### Which of the crystals of space group P4/mmm that contain selenium comes closest to a target maximum zone-centre phonon frequency without LO shift

To find a crystal among 10 crystals of space group P4/mmm that contain selenium with a maximum zone-centre phonon frequency without LO shift of 157 cm⁻¹ (within 20 cm⁻¹), I calculated candidates one at a time using MACE-MPA-0 in MACE.

Each candidate's mean atomic mass is already available and listed here.

| candidate | mean atomic mass (u) |
|---|---|
| TlPd5Se | 116.49 |
| MnGe3TeSe3 | 79.67 |
| GaCuTeSe | 84.96 |
| Li6Se2ICl | 36.19 |
| GaAgTeSe | 96.04 |
| Sr2ZrTiSe6 | 78.82 |
| K3Ta2NbSe9 | 85.52 |
| GaAuTeSe | 118.32 |
| Cd2SeS | 83.96 |
| V6Zn2SeC | 52.74 |

Going by earlier results for crystals of space group P4/mmm that contain selenium, those with a higher mean atomic mass mostly have a lower maximum zone-centre phonon frequency without LO shift. This guides which one to try.

A first run on V6Zn2SeC yields 906 cm⁻¹. Since the result is above the target, I picked TlPd5Se, with a higher mean atomic mass of 116.49 u, and got 166 cm⁻¹. This crystal matches 157 cm⁻¹ within tolerance, which ends the search.